At which biaxial strain in the (001) plane does the mean nearest-neighbour distance of WP2 (C2/m) reach 2.3985 Å, within 0.0009 Å? Calculations with PET-OMat-S in UPET 0.3.1 answer the question. Calculations are available only at -1.5, -1, -0.5 and 0 %.

Starting at −1.5 %, the result is 2.3871 Å.

The value found up to this point is too low. Stretching a crystal usually moves its atoms apart, so the search moves to −0.5 %, where the result is 2.3985 Å. This meets the target of 2.3985 Å within the tolerance, which ends the search.